**Search over strain along [100] under uniaxial stress for the volume per atom of Ba3Ti2SnO9 (Cmmm)**

The aim was a volume per atom of 13.03 Å³ for Ba3Ti2SnO9 (Cmmm), with a tolerance of 0.02 Å³, reached by varying the strain along [100] under uniaxial stress. All runs were done in the unnamed plane-wave code at the r2SCAN+D3(BJ)-ATM level. Runs were available for -2.4, -1.2, 0, +1.2 and +2.4 %, and only for these.

The run at +2.4 % came first and yielded 13.28 Å³. The value so far was too high. Because stretching a crystal usually gives it more volume, the next run used 0 %, which gave 13.11 Å³. A straight line through the last two runs reached the target at about −1.1 %. The nearest available setting was −1.2 %, which gave 13.02 Å³. This lay close enough to 13.03 Å³, and the search was ended after three runs.